Among 13 crystals of space group P-3m1, one was sought whose minimum direct gap came to 2.5 eV, to within 0.1 eV. The candidates were calculated one by one with optB88-vdW, using VASP. Before these calculations, the structures had been relaxed with a different method, PBEsol. The mean atomic mass of each candidate was already known and is listed in the following table.

| candidate | mean atomic mass (u) |
|---|---|
| NaLi2H3 | 7 |
| Hf2SnO6 | 64 |
| ZrHf2O6 | 60 |
| ZrSiO4 | 31 |
| RbNaSeO4 | 36 |
| Ce2SnO6 | 55 |
| Cs4CuRhC4 | 75 |
| HfSiO4 | 45 |
| Sr3ZrTi2O9 | 40 |
| Hf2GeO6 | 58 |
| Mg3Te2S | 60 |
| Ce2ZrO6 | 52 |
| Hf2TiO6 | 56 |

The selection was guided by earlier results for crystals of space group P-3m1, in which the minimum direct gap was mostly smaller where the mean atomic mass was higher.

A first calculation, for Ce2SnO6, gave a minimum direct gap of 1.6 eV. The value lay below the target. The next candidate therefore had a lower mean atomic mass: Sr3ZrTi2O9, with 40 u, which gave 2.5 eV. The crystal examined last was accordingly the one being looked for.